At which strain along [001] under uniaxial stress does the mean nearest-neighbour distance of ZrTaCN (P4/mmm) reach 2.2559 Å, within 0.0005 Å? Calculations with SevenNet-l3i5 in SevenNet are used to find out. For this, the options are -0.8, 0, +0.8 and +1.6 %, with nothing outside that list.

Run one is at +0.8 % and comes out at 2.2593 Å. The value is too high so far. One run is not enough to tell which direction helps, so we try +1.6 % next, which gives 2.2557 Å. This is close enough to 2.2559 Å, and the search ends. For exactly 2.2559 Å, interpolating between the runs gives a setting of about +1.556 %.